The aim was a volume per atom of 21.177 Å³ for Si (Cmcm), within 0.090 Å³, by adjusting the biaxial strain in the (100) plane. All runs were PBE calculations in CP2K. We can run at -3, -1.5, 0, +1.5 and +3 %, but not at anything in between or beyond those.

I started at 0 %, which gave 21.952 Å³. So far the value had come out too high. As stretching a crystal usually gives it more volume, the sensible next step was −3 %, and that run gave 20.988 Å³. The target lies between the results at −3 % and 0 %, so the next run was at −1.5 %, in between. It gave 21.451 Å³. None of the available settings gets within the tolerance. The target of 21.177 Å³ sits between the results for −3 % and −1.5 %, adjacent settings, and the better of them is −3 % with 20.988 Å³. A linear interpolation suggests the target would be reached at about −2.4 %.

All the runs are set out below in chronological order.

```
strain (%)  volume per atom (Å³)
0                         21.952
−3                        20.988
−1.5                      21.451
```